At which pressure does the volume per atom of Cr2MoCN2 (Amm2) come to 8.556 Å³ within 0.007 Å³? This was determined from a series of PBEsol calculations performed with the unnamed plane-wave code. Runs are available at 0, 2, 4 and 6 GPa and at no other settings.

Starting at 0 GPa, we obtain 8.606 Å³. Because pressure lowers the volume per atom, a result that is too high points towards 2 GPa. The calculation at that setting gives 8.560 Å³. This meets the target within the tolerance, and the search is therefore complete.